# Tuning the maximum zone-centre phonon frequency without LO shift of ScPbPBr2 (P-6m2) by pressure

The aim is to find the pressure at which ScPbPBr2 (P-6m2) has a maximum zone-centre phonon frequency without LO shift of 435 cm⁻¹, to within 3 cm⁻¹. Calculations were carried out with r2SCAN+rVV10 in the unnamed plane-wave code. Results can be obtained at 0, 1.5, 3 and 4.5 GPa, but not at intermediate or further settings.

At 0 GPa, the initial calculation yields 394 cm⁻¹. With the first run at the outermost setting and its value too low, only settings on the opposite side are left to consider. The next run, at 3 GPa, gives 433 cm⁻¹. The tolerance is satisfied with this run, which concludes the search after two runs.